This example shows how to search 11 crystals of space group P6_3mc for a mean nearest-neighbour distance of 2.356 Å, to within 0.040 Å, by calculating the mean nearest-neighbour distance of one candidate at a time with PET-MAD-S 1.6 in UPET. We can make use of the mean atomic mass, which is known for every candidate and given in this table.

```
candidate	mean atomic mass (u)
TiGeO4	30.7
Zn2TeS	72.6
MgAuAs	98.7
ZnTlGe	114.1
CaGe2	61.8
AlB2N3	15.1
ZnS	48.7
H4NF	6.2
HfSiC2	57.6
CdS	72.2
SiC	20.0
```

We can use earlier results for crystals of space group P6_3mc here: those with a higher mean atomic mass mostly have a larger mean nearest-neighbour distance, so this guides the choice.

First, AlB2N3: the calculation gives 1.600 Å. That falls short of the target, so we choose a candidate with a higher mean atomic mass, namely CdS at 72.2 u. The calculation gives 2.544 Å. A linear estimate from the last two results suggests a mean atomic mass of about 60.8 u. Among those left, CaGe2 is nearest at 61.8 u. Its result is 2.698 Å. Against the rule of thumb, CaGe2 takes us further from the target. This shows that mean atomic mass is not the only thing that matters, but we continue. We are above the target, so we go to TiGeO4, whose mean atomic mass is lower at 30.7 u. This gives 1.742 Å. Fitting a straight line to the last two results, we expect the target near a mean atomic mass of 50.7 u. We try ZnS, the nearest remaining candidate at 48.7 u, and get 2.334 Å. That falls within the tolerance, so the search among the crystals is complete.